Out of 10 crystals of space group Amm2, we want one whose density of states near the Fermi level comes to 0.224 states/eV per atom, with a tolerance of 0.008 states/eV per atom. The density of states near the Fermi level is computed with rev-vdW-DF2 in Quantum ESPRESSO 7.5, one candidate after another. The table below lists the mean nearest-neighbour distance of each candidate, taken from earlier calculations.

| candidate | mean nearest-neighbour distance (Å) |
|---|---|
| AlCuTe2 | 2.71 |
| SnPbH8 | 1.16 |
| Hg2SeS | 2.70 |
| HgPbS2 | 2.71 |
| SnPbSbF | 2.87 |
| ZnCdSeS | 2.57 |
| SnPbPF | 2.64 |
| ZnPbSeS | 2.63 |
| MgNiN2Cl2 | 2.01 |
| GePbH8 | 1.11 |

Earlier results for crystals of space group Amm2 show that those with a larger mean nearest-neighbour distance mostly have a higher density of states near the Fermi level. We use this to guide the choice.

The first candidate is Hg2SeS, and its density of states near the Fermi level comes out as 0.386 states/eV per atom.

We are above the target. The next crystal, SnPbH8, has a smaller mean nearest-neighbour distance (1.16 Å) and gives 0.154 states/eV per atom.

We are below the target. The next crystal, ZnCdSeS, has a larger mean nearest-neighbour distance (2.57 Å) and gives 0.219 states/eV per atom.

That matches the target within the tolerance, and the search ends with this crystal.